We look among 13 crystals that contain tellurium for a density of 5.7 g/cm³ within 0.1 g/cm³, calculating one candidate after another with LDA in CP2K. Each candidate's mean atomic mass is known beforehand and given below.

| candidate | structure | mean atomic mass (u) |
|---|---|---|
| MgPbTeSe | R3m | 109.52 |
| InSbTe2Se | R3m | 114.15 |
| Sc4GeTe7 | P-3m1 | 95.47 |
| GeSnBi4Te8 | C2/m | 146.29 |
| SnPbTeS | R3m | 121.39 |
| ZnTe | wurtzite | 96.49 |
| Bi4Te3S3 | Cm | 131.49 |
| Ag2SnTe3 | Cmc2_1 | 119.54 |
| GaBiTeSe2 | R3m | 112.85 |
| HgCdTe2 | R3m | 142.05 |
| ScInGe2Te5 | P-3m1 | 104.78 |
| Al2TeSe | P3m1 | 65.13 |
| ZrTiTe4 | C2/m | 108.25 |

For crystals that contain tellurium, earlier results link a higher mean atomic mass mostly to a higher density. The next candidate is picked accordingly.

For Al2TeSe, tried first, the density comes out at 4.0 g/cm³. Too low. Next is ZnTe, whose mean atomic mass is higher (96.49 u). Result: 5.9 g/cm³. Linear estimate from the last two results: mean atomic mass about 93.19 u. Closest remaining: Sc4GeTe7 at 95.47 u, result 5.7 g/cm³. This crystal is therefore the answer, found after three runs.